Using GPAW 26.7.0 at the PBE level, I search for the biaxial strain in the (10-10) plane that brings the volume per atom of LiAgBrCl (P3m1) to 26.796 Å³, with a tolerance of 0.030 Å³. For this question I was limited to 0, +1, +2 and +3 %.

My first run, at 0 %, gives 26.428 Å³.
At this point my result was too low. It is known that stretching a crystal usually gives it more volume, so the next setting I chose was +1 %, and it yielded 26.600 Å³.
Drawing a straight line through the two most recent results, I place the target at about +2.1 %. The calculation at +2 %, the closest setting available, yields 26.775 Å³.
This matches the target of 26.796 Å³ within the tolerance, so I stopped the search after three runs.